In this example we search 12 crystals that contain palladium for one with a volume per atom of 13.116 Å³, within 0.200 Å³. Each candidate's volume per atom is calculated in turn with SCAN in VASP 6.6.1.

We can make use of the mean atomic mass, which is known for every candidate and given in this table.

```
candidate,mean atomic mass (u)
YPd3 (Cu3Au type),102
HfPd (CsCl type),142
CuPd (CsCl type),85
PdO (P4_2/mmc),61
Pd2Pt2GeSn (Pmmm),132
Co2Pd (CdI2 type),75
K2PdO2 (Immm),43
AuPdGe2 (Pmn2_1),112
Hf2Al3Pd (R-3m),91
PdPt2RuGe4 (Pm),111
AuPdSn8 (C222),125
Co3Pd (P-6m2),71
```

Among crystals that contain palladium, a higher mean atomic mass has mostly gone with a larger volume per atom in earlier results, and this helps us decide what to try next.

Our first calculation is for AuPdGe2, and it gives 17.301 Å³. Too high. Following the rule of thumb, we move to a lower mean atomic mass and try Co2Pd (75 u), which gives 12.172 Å³. Using a linear estimate from the last two results, the target should lie at a mean atomic mass of about 82 u. The nearest candidate left is CuPd, at 85 u, which gives 13.039 Å³. This is close enough, so this crystal is our answer after three runs.